This entry tracks a search for the pressure that brings the minimum direct gap of Zr2HfO6 (I4/mmm) to 3.831 eV, within 0.006 eV, using TPSS calculations in VASP. The geometries used here come from an earlier relaxation with PBEsol, not with the method that produced the tabulated values. Bear in mind that we can only look at 0, 3, 6 and 12 GPa, since those are the settings for which runs can be done here.

The first run, at 0 GPa, gives 3.799 eV.

The first run sat at one end of the available settings and its value came out too low. That leaves only the settings on one side, so the next run uses 3 GPa, which gives 3.833 eV.

This is within the tolerance of the target, so the search stops here after two runs.

Interpolation between the runs gives about 2.82 GPa as the setting for exactly 3.831 eV.